You vary the biaxial strain in the (001) plane for MoSi2 (I4/mmm) until its c-axis Drude plasma energy comes to 2.629 eV within 0.030 eV. The calculations run in the unnamed code with PBEsol. Only the settings -2.4, -1.2, 0, +1.2 and +2.4 % are available for runs.

You start at -1.2 % and obtain 2.933 eV.

That is too high, and one run does not show which way to go, so the second run uses +1.2 %. It gives 2.621 eV. The value is within the tolerance, and the search ends after two runs.